In this protocol the share of Zn replaced by Hg is varied until the mean nearest-neighbour distance of ZnTe (zinc blende), calculated with PBEsol in the unnamed code, matches 2.8154 Å within 0.0100 Å. Only the settings 0, 25, 50, 75 and 100 % are admissible in the runs, which means that the search proceeds over these values alone.

The first run, at 25 %, gives 2.6575 Å. This value is too low, and since a single run does not show which way to go, a second run is made at 0 %. It gives 2.6266 Å. The last step went the wrong way, so the next run is made on the other side, at 50 %, and gives 2.6845 Å. Moving on in the same direction, as the last step did not go far enough, we calculate at 75 % and obtain 2.7109 Å. Since the previous step was in the right direction but too short, we proceed to 100 %, where the result is 2.8189 Å. The result therefore agrees with the target of 2.8154 Å within the tolerance, and no further runs are needed.